Which of 8 crystals of space group R-3m has a maximum zone-centre phonon frequency without LO shift of 690 cm⁻¹, within a tolerance of 20 cm⁻¹? To answer this, the maximum zone-centre phonon frequency without LO shift is computed for each candidate in turn with LDA in VASP. Earlier calculations provide the mean nearest-neighbour distance of each candidate, as listed in the following table.

```
candidate,mean nearest-neighbour distance (Å)
AlCuO2,1.8492
Li2ICl,2.6610
LiAlTe2,2.8155
ScTlO2,2.2866
GeBi2Te4,3.0082
SnSb2Te4,3.0406
GaCuO2,1.8615
Na2CdSe2O6,1.8760
```

Prior results for crystals of space group R-3m suggest that the maximum zone-centre phonon frequency without LO shift is mostly lower where the mean nearest-neighbour distance is larger, and the search makes use of this relation.

The initial candidate, GeBi2Te4, gives a value of 153 cm⁻¹. This result is too low, so a crystal with a smaller mean nearest-neighbour distance is taken next: Na2CdSe2O6, whose mean nearest-neighbour distance is 1.8760 Å. It gives 828 cm⁻¹. The value lies above the target. The next candidate is therefore ScTlO2, with a larger mean nearest-neighbour distance of 2.2866 Å, and its calculation yields 519 cm⁻¹. The search ended without a match. The results obtained and the rule that guided the search indicate that the sought crystal would have a mean nearest-neighbour distance between 1.8760 Å and 2.2866 Å, yet none of the remaining candidates falls within that range. The closest result was that of Na2CdSe2O6, at 828 cm⁻¹.